**Pressure needed for a given mean nearest-neighbour distance in BaTiS3 (P6_3/mmc)**

The mean nearest-neighbour distance of BaTiS3 (P6_3/mmc) is to be brought to 2.602 Å, within 0.003 Å, by varying the pressure. Each run is a PBE calculation in VASP. Only the settings 0, 1.5, 3, 4.5 and 6 GPa are available for runs.

The first run, at 6 GPa, gives 2.578 Å. The result so far is too low. As pressure usually brings the atoms closer together, the search moves to 3 GPa, which yields 2.601 Å. The result is close enough to 2.602 Å, and the search is complete after two runs.